At which biaxial strain in the (001) plane the band gap of Si3Ge3N8 (Imm2) reaches 1.70 eV, within 0.01 eV, is determined below by a series of LDA calculations in SIESTA. The calculations used structures previously relaxed with r2SCAN. The available runs are restricted to the settings 0, +1, +2 and +3 %.

A first calculation at +2 % gives 1.88 eV. This is above the target, and a single run does not show in which direction to move. A second run is therefore made at +1 %. It gives 1.95 eV. The last step moved away from the target, so the next run is at +3 %, on the other side. It gives 1.70 eV. This lies within the tolerance, and the search is complete after three runs.